For PdTe2 (CdI2 type), we look for the pressure that brings the product of resistivity and mean free path to 12.99 ×10⁻¹⁶ Ω m², within 0.10 ×10⁻¹⁶ Ω m². Each setting is calculated with PBE, using VASP. The calculations are limited to 0, 1.5, 3 and 6 GPa, and no other settings are possible.

A first calculation at 6 GPa gives 11.93 ×10⁻¹⁶ Ω m². Next run: 3 GPa, which gives 12.70 ×10⁻¹⁶ Ω m². It was chosen because the first run used a setting at one end of the range and gave too low a value, so all remaining candidates lie on one side.

From the last two results, a straight line meets the target at roughly 1.9 GPa. The run at 1.5 GPa, the closest available, gives 13.01 ×10⁻¹⁶ Ω m². That is close enough to the target 12.99 ×10⁻¹⁶ Ω m², and the search ends after three runs.